**On the pressure required for a prescribed maximum zone-centre phonon frequency without LO shift of BaO (rock salt)**

The question addressed here is at which pressure the maximum zone-centre phonon frequency without LO shift of BaO (rock salt) reaches 138 cm⁻¹, within 2 cm⁻¹. It is answered by r2SCAN calculations in VASP. Within the present scheme, calculations are possible exclusively at 0, 1, 2 and 4 GPa.

The search begins at 0 GPa, where the value is 119 cm⁻¹.

The search began at an extreme of the available settings. The value obtained there was too low, which leaves only settings on one side. Of these, 2 GPa is taken next and gives 133 cm⁻¹.

The last step was in the correct direction but too small. A further step to 4 GPa yields 145 cm⁻¹.

The target, 138 cm⁻¹, lies between the results for 2 GPa and 4 GPa, which are neighbouring settings, but neither result is within the tolerance. The closest is 2 GPa, with 133 cm⁻¹. A linear interpolation between the two results reaches the target at about 2.8 GPa.